Matching a target elastic constant C11 within crystals of the CsCl type that contain silver

This brief looks among 9 crystals of the CsCl type that contain silver for one with an elastic constant C11 of 101.62 GPa, with a tolerance of 3.00 GPa. Runs use PBEsol in VASP, one candidate at a time.

Known volumes per atom from earlier calculations, one per candidate:

| candidate | volume per atom (Å³) |
|---|---|
| InAg | 20.122 |
| CuAg | 14.034 |
| CdAg | 18.132 |
| MgAg | 17.693 |
| AgHg | 18.845 |
| CoAg | 13.605 |
| AgBr | 21.279 |
| NaAg | 21.289 |
| GdAg | 23.544 |

For crystals of the CsCl type that contain silver, earlier results show volume per atom and elastic constant C11 mostly moving in opposite directions: a larger volume per atom usually means a lower elastic constant C11. I pick candidates accordingly.

First, AgHg: 91.66 GPa.

The result is below the target. Next is CdAg, whose volume per atom is smaller at 18.132 Å³. It gives 101.23 GPa.

The result is close enough to 101.62 GPa. I take this crystal as the answer.